The aim is to find the pressure at which the density of TiAl3 (I4/mmm) comes to 3.536 g/cm³, within 0.010 g/cm³. Calculations with PBE in CP2K are used for this. Only the settings 0, 3, 6 and 9 GPa are available for runs.

A first run is made at 3 GPa. It gives 3.457 g/cm³. As pressure raises the density, and the present result is too low, the setting 9 GPa lies on the appropriate side. Its run gives 3.623 g/cm³. From a straight line through the last two points, about 5.9 GPa is expected to meet the target. The nearest setting is 6 GPa, and it gives 3.543 g/cm³. This agrees with the target of 3.536 g/cm³ within the tolerance. The search stops.